VWSe4 (P-6m2): setting density by strain along [1-100] under uniaxial stress

This search looks for the strain along [1-100] under uniaxial stress at which the density of VWSe4 (P-6m2) comes to 7.80 g/cm³, to within 0.01 g/cm³. PBE+D3(BJ) calculations, run in VASP 6.6.1. The grid of settings is fixed at -2.25, -1.5, -0.75 and 0 %, so every run has to use one of these.

At -2.25 % the result is 7.90 g/cm³.

As stretching a crystal usually lowers its density, a value that is too high calls for a step toward -0.75 %. That run gives 7.83 g/cm³.

Straight-line estimate: -0.11 %. Next run at 0 %, the nearest available, returns 7.80 g/cm³.

The target is met within tolerance after three runs. No further runs.